We look among 8 crystals of space group R-3m that contain oxygen for one with a shear modulus of 49.84 GPa, within 2.00 GPa. The shear modulus is calculated with MACE-MPA-0 in MACE 0.3.16, one candidate after another. For each candidate, the formation energy is already known from earlier calculations, and we list it below.

<table>
<tr><th>candidate</th><th>formation energy (eV/atom)</th></tr>
<tr><td>NbGeO4</td><td>-1.90</td></tr>
<tr><td>LaZnPO</td><td>-1.98</td></tr>
<tr><td>Al3InCd2O8</td><td>-2.31</td></tr>
<tr><td>Zr3HfO8</td><td>-3.50</td></tr>
<tr><td>Ga2HgPb2O6</td><td>-1.20</td></tr>
<tr><td>LiRhO2</td><td>-1.33</td></tr>
<tr><td>Hf8BN3O4</td><td>-2.04</td></tr>
<tr><td>ScGaCu2O4</td><td>-1.97</td></tr>
</table>

The search is guided by a trend seen in earlier results for crystals of space group R-3m that contain oxygen, namely that those with a higher formation energy mostly have a lower shear modulus.

The first candidate is Al3InCd2O8. Its shear modulus is 64.76 GPa.

To bring the value down, the next candidate is ScGaCu2O4, with a higher formation energy, namely -1.97 eV/atom. Its result is 45.50 GPa.

From a straight line through the two latest results, the target should be near a formation energy of -2.05 eV/atom. The nearest candidate left is Hf8BN3O4, at -2.04 eV/atom, with a result of 89.33 GPa.

Too high. Following the rule of thumb, we move to a higher formation energy and calculate LaZnPO (-1.98 eV/atom), which gives 48.49 GPa.

This crystal therefore meets the target of 49.84 GPa within the tolerance, and the search ends after four runs.